### Finding the share of Ni replaced by Al that gives Ni (fcc) the wanted bulk modulus

The question here is at which share of Ni replaced by Al the bulk modulus of Ni (fcc) reaches 110 GPa, within 6 GPa. I answer it with calculations using PBE in VASP. For reference, the settings that can be run are 0, 25, 75 and 100 %. Values in between cannot be computed directly.

First run: at 100 %, the value is 78 GPa. The starting point was the extreme setting, and the value it produced was too low. Because no setting lies further out, the remaining candidates are all on one side. Running 25 % gives 180 GPa.

From the last two runs, a linear estimate gives 76 %. The closest setting available is 75 %, and it gives 111 GPa. The result is within the tolerance, so no further runs are needed. The search took three runs in total.